Determination of the share of Hg replaced by Cd at which HgS (zinc blende) attains a target Debye temperature

The aim was to find the share of Hg replaced by Cd at which the Debye temperature of HgS (zinc blende) reached 203 K within 6 K. This was determined from Stillinger-Weber calculations in LAMMPS. The grid of settings comprised 0, 25, 50, 75 and 100 % only.

The first run, at 25 %, gave 229 K. As the first result lay above the target and its dependence on the setting was not yet known, the next run was made at 0 %. This gave 203 K. With this result inside the tolerance, the search ended.